Finding the strain along [111] under uniaxial stress at which C (diamond) reaches a target uniaxial stress

To locate the strain along [111] under uniaxial stress at which C (diamond) attains a uniaxial stress of −33.01 GPa within 3.00 GPa, we performed LDA calculations in VASP at several settings. Only the settings -2.4, -1.2, +1.2 and +2.4 % are admissible in the runs, which means that the search proceeds over these values alone.

We begin at −1.2 %, where the calculation yields −15.45 GPa. As the current result is too high and more stretching needs more tensile stress, the search continues on the side this indicates, with −2.4 %. That run gives −31.96 GPa. With this value inside the tolerance, the search is complete after two runs.